## Adjusting the density of states near the Fermi level of Ti2TaSe6 (sheet) by share of Se replaced by P

Using r2SCAN in the unnamed code, we look for the share of Se replaced by P at which Ti2TaSe6 (sheet) reaches a density of states near the Fermi level of 0.38 states/eV per atom, allowing a deviation of 0.01 states/eV per atom. We cannot choose the setting freely, because runs are possible only at 0, 5.56, 8.33 and 16.67 %.

A first calculation at 0 % yields 0.45 states/eV per atom. Since the first run, made at the end of the range, gave a value that was too high, every setting that could lower it lies on the same side. We take 5.56 % next and find 0.38 states/eV per atom. Since this lies within the tolerance, no further runs are needed. In total the search took two runs.